We searched 11 films that contain gallium for one with an electron affinity of 3.10 eV, within 0.05 eV. Each candidate was calculated in turn with PBE0@PBE in GPAW. Structural relaxation had been done with PBEsol before these calculations.

Earlier calculations provide the band gap for all candidates. The table lists them.

| candidate | crystal structure | film | band gap (eV) |
|---|---|---|---|
| Al2GaN3(110) | – | 9 Å, Ga at the surface | 2.19 |
| AlGa2AsP2(010) | Cm | 3.9 Å | 3.32 |
| Ga5In3As2N10(11-20) | – | 8 Å, As at the surface | 2.75 |
| GaAlN2(010) | Pmc2_1 | 10.9 Å | 4.29 |
| GaInO3(100) | C2/m | 19.1 Å | 4.10 |
| Ga3AlN4(11-20) | P3m1 | 6.3 Å | 4.04 |
| Ga2AsP(11-20) | R3m | 7.8 Å | 2.38 |
| GaInN2(010) | Pmc2_1 | 11.7 Å | 2.08 |
| Ga2O3(0001) | R-3c | 4.5 Å | 4.88 |
| GaInP2(110) | Pmn2_1 | 7.1 Å | 2.16 |
| Ga5InAs6(010) | Cm | 6.1 Å | 1.42 |

For films that contain gallium, earlier results show that the electron affinity is mostly smaller where the band gap is larger. The search made use of this.

The first candidate is Ga2O3(0001). Its electron affinity is 2.93 eV. The result falls short of the target. GaAlN2(010), with its smaller band gap of 4.29 eV, gives 2.79 eV. For GaAlN2(010), the value went the wrong way. The band gap alone does not decide the result. To raise the result, we chose AlGa2AsP2(010), whose band gap is smaller (3.32 eV). This gives 3.10 eV. This is the crystal that was sought.